Among 11 crystals that contain phosphorus, I look for one with a minimum optical phonon frequency of 80.8 cm⁻¹, allowing 5.0 cm⁻¹ either way. Each candidate is calculated separately with PBEsol in GPAW. The mean atomic mass of each candidate is already known and is listed below.

```
candidate   structure  mean atomic mass (u)
In2SbP           R-3m                 95.59
LiYAgP2          Pmmm                 53.13
Al5BiP4           I-4                 46.78
CdSnBiP           R3m                117.77
In3SbP2          P3m1                 88.03
AlTlAsP        Pmn2_1                 84.31
TaNb3P4            C2                 72.95
Mg3P2           P-3m1                 26.97
In3CuP2Te2      P-4m2                 90.64
In3AgP2Te2      P-4m2                 96.18
AlPSe4            I-4                 62.31
```

Earlier results for crystals that contain phosphorus show that those with a higher mean atomic mass mostly have a lower minimum optical phonon frequency. I use this to guide my choice.

The first candidate is In3AgP2Te2. Its minimum optical phonon frequency comes out as 27.2 cm⁻¹. Since the value is too low, I choose a crystal with a lower mean atomic mass, namely AlPSe4 at 62.31 u. Its result is 55.2 cm⁻¹. If I draw a straight line through the last two results, the target falls at a mean atomic mass of about 31.34 u. The closest remaining candidate is Mg3P2, at 26.97 u, and it yields 162.9 cm⁻¹. The linear estimate from the last two results is a mean atomic mass of about 53.91 u. Among the remaining crystals, LiYAgP2 with 53.13 u is nearest, and its result is 79.3 cm⁻¹. This candidate is the one I wanted, found after four runs.